The task is to find, among 12 crystals of four elements, one whose effective hole mass is 0.53 mₑ, within 0.04 mₑ. Candidates are calculated one after another with WC in FLEUR MaX-R8.1. All structures used here come from a prior relaxation with r2SCAN. Earlier calculations give the following values of band gap for the candidates:

```
candidate,structure,band gap (eV)
HfTiPb2O6,P4mm,2.4
MgZnCd2Te4,Pm,0.9
ZnAlSbTe,R3m,1.0
Sr2YSbO6,Fm-3m,3.7
YSc2GaN4,R-3m,0.4
SrAgSCl,P4/nmm,1.1
LaLuAl2O6,P-3m1,3.2
Ca2ZnWO6,I4/m,3.0
ZrTiPb2O6,Fm-3m,2.3
SrCa2AsBr3,P4/mmm,1.3
YSc2InN4,I-4m2,0.7
BaCaZr2O6,Cmmm,3.1
```

Among crystals of four elements, a larger band gap has mostly gone with a larger effective hole mass in earlier results, and this guides which candidate we try. The first candidate is MgZnCd2Te4, with an effective hole mass of 0.24 mₑ. That's too low, so next is a crystal with a larger band gap: SrCa2AsBr3, at 1.3 eV. It gives 0.32 mₑ. Following a straight line through the last two points, we look for a band gap near 2.4 eV. That leads to HfTiPb2O6 (2.4 eV), with a result of 0.52 mₑ. The result is close enough to 0.53 mₑ, so we have found the crystal we were after.